Matching a wanted volume per atom among crystals that contain aluminium

The question is which of 12 crystals that contain aluminium reaches a volume per atom of 20.0 Å³, within 0.8 Å³. We answer it by calculating one candidate after the other with PBE in VASP 6.6.1.

The following table gives the mean atomic mass of all candidates, known before the search begins.

```
candidate	structure	mean atomic mass (u)
LuAlCdC2	P-4m2	68
La2YAlO6	P4/mmm	49
AlInO3	Cm	38
YAlSi	Cmcm	48
Al4CuPtIr2	Pm	94
AlSb2As3	P3m1	83
LaAl10Fe2	Cmcm	40
AlIn4Sb4As	Imm2	105
AlGaInN3	Pmm2	42
CaMnAl3Pt6	P6_3/mmc	122
Ti3Al2CoC	Fd-3m	38
YSc2Al2Sb5	R3m	84
```

A useful guide comes from earlier results for crystals that contain aluminium. Those with a higher mean atomic mass mostly have a larger volume per atom, so we pick candidates with this in mind.

First we calculate LaAl10Fe2 and find 16.1 Å³. Since we are below the target, we choose a crystal with a higher mean atomic mass. YAlSi, at 48 u, gives 19.7 Å³. This crystal meets the requirement, which completes the search.